Take Ba2TiSnO6 (P4/mmm). Which pressure gives it a lattice parameter a of 4.012 Å, to within 0.002 Å? We'll find out by running PBEsol in VASP 6.6.1. We can't pick any setting we like. We can run at 0, 2, 4 and 6 GPa, and only there.

At 0 GPa, the result is 4.056 Å. That's our starting point.

So far the value is too high. We know that pressure usually shortens the lattice parameters. So the next setting is 4 GPa. It gives 4.025 Å.

A linear estimate from the last two runs says about 5.7 GPa. Closest available is 6 GPa. It gives 4.011 Å.

This one is within the tolerance. So we are finished. It took three runs.